This section describes a search for the biaxial strain in the (001) plane that brings the volume per atom of Ti2FeS4 (C2/m) to 15.270 Å³, with a tolerance of 0.030 Å³. All runs use PBEsol in VASP. No setting other than 0, +1, +2 and +3 % can be used in a run.

Starting at +1 %, the first result is 14.865 Å³. The next setting is +3 %, since the value so far is too low and stretching a crystal usually gives it more volume. The run with +3 % returns 15.280 Å³. This is within the tolerance around the target of 15.270 Å³, and the search is ended after two runs.